For 13 films with (10-10) faces that contain tin, the question is which one has a surface energy of 0.98 J/m², give or take 0.03 J/m². The surface energy of each candidate is calculated in turn with PET-OMat-S in UPET.

For each candidate, the mean nearest-neighbour distance is already known from earlier calculations:

| candidate | crystal structure | film | mean nearest-neighbour distance (Å) |
|---|---|---|---|
| Na2LiSn(10-10) | P6_3/mmc | 4.3 Å | 2.875 |
| NiAuSn2(10-10) | P-3m1 | 10.8 Å | 2.612 |
| CoPdSn2(10-10) | P-3m1 | 3.4 Å | 2.562 |
| Ti3Sn(10-10) | P6_3/mmc | 15.2 Å | 2.842 |
| CuSn(10-10) | NiAs type | 3.6 Å | 2.581 |
| ZnNiSn2(10-10) | P-3m1 | 3.7 Å | 2.564 |
| CoCu2Au3Sn6(10-10) | P-3m1 | 3.6 Å | 2.654 |
| AuPdSn2(10-10) | P-3m1 | 10.8 Å | 2.750 |
| IrSn(10-10) | NiAs type | 3.5 Å | 2.630 |
| AuSn(10-10) | NiAs type | 15.0 Å | 2.822 |
| CoCuSn2(10-10) | P-3m1 | 3.4 Å | 2.541 |
| CdSn2Te3(10-10) | P-3m1 | 15.5 Å | 2.992 |
| Mg2SnS3(10-10) | P-3m1 | 16.4 Å | 2.549 |

Earlier results for films with (10-10) faces that contain tin show that those with a larger mean nearest-neighbour distance mostly have a lower surface energy. This guides the choice of candidates. Starting with NiAuSn2(10-10), the calculation gives 0.71 J/m². Too low. The search turns to CoCuSn2(10-10), whose mean nearest-neighbour distance of 2.541 Å is smaller, and finds 0.96 J/m². That makes it the crystal sought, and the search stops after two runs.